Which of the crystals of space group C2 has the wanted band gap

Among 8 crystals of space group C2, one with a band gap of 1.2 eV, within 0.1 eV, is sought. Calculations with PBE+D3(BJ) in Quantum ESPRESSO are run one candidate at a time.

Earlier calculations give the volume per atom of each candidate. The table lists these values.

```
candidate   volume per atom (Å³)
CdSi2PbO7                   12.8
AlB5As3N3                   15.8
SiGeAs2Cl2                  29.3
AlB5P3N3                    14.5
TeSe11                      25.0
AlB5Sb3N3                   18.3
CdSi2SnO7                   12.1
Se2S                        23.8
```

Earlier results for crystals of space group C2 show a trend. Those with a larger volume per atom mostly have a smaller band gap. We use this to guide the choice. First, CdSi2SnO7 is calculated. The result is 2.8 eV. The value exceeds the target. Se2S, whose volume per atom is larger at 23.8 Å³, is calculated next. It gives 0.9 eV. This is too low, so the next candidate has a smaller volume per atom: AlB5Sb3N3, with 18.3 Å³. It gives 0.5 eV. AlB5Sb3N3 does not follow the rule of thumb. Its result lies further from the target, which shows that the volume per atom is not all that counts. The search continues. Since the value is too low, we move to a smaller volume per atom. The candidate is AlB5P3N3 (14.5 Å³), which gives 1.2 eV. The result is close enough to the target of 1.2 eV. This crystal is the answer, found after four runs.